The aim was to find the biaxial strain in its plane at which the band gap of WMoS4 (single layer) reached 2.1 eV, within 0.1 eV. Each run was a GFN1-xTB calculation in tblite. Runs were possible only at -2, -1, 0, +1 and +2 %.

The first calculation was done at 0 % and gave 1.7 eV. Since the result was too low and a single run did not show the direction, -2 % was tried next. The value there was 2.1 eV. Since this lay within the tolerance, the search was complete.